**A target effective electron mass among crystals of space group Imm2 that contain nitrogen**

Of 13 crystals of space group Imm2 that contain nitrogen, one is sought whose effective electron mass is 0.784 mₑ, within 0.030 mₑ. Runs use PBEsol in VASP 6.6.1, one candidate after another.

Values of band gap for the candidates come from earlier calculations and are given below.

```
candidate	band gap (eV)
YGaInN3	0.70
Ge2N2O	2.67
Sc2AlN3	2.29
SrSi6N8	3.12
YGa3InN5	0.74
AlIn2N3	0.54
Al5AsP3N	1.17
Ga2B3AsN4	0.32
SrSn6N8	1.52
In2B3N5	1.23
SrGe6N8	2.89
ScAlInN3	1.86
P3N5	2.54
```

For crystals of space group Imm2 that contain nitrogen, earlier results link a larger band gap with a larger effective electron mass in most cases. That trend steers the choice of candidate.

Starting with AlIn2N3, the result is 0.090 mₑ.

Too low. The next candidate should have a larger band gap, so Sc2AlN3 (2.29 eV) is tried. It gives 0.909 mₑ.

Joining the last two points with a straight line gives a band gap near 2.02 eV. ScAlInN3, with 1.86 eV, is nearest among the rest and gives 0.516 mₑ.

Nothing suitable turned up in three runs. The guiding rule, applied to the results to date, places the band gap between 1.86 eV and 2.29 eV. No untested candidate lies in that interval. The closest value was that of Sc2AlN3, at 0.909 mₑ.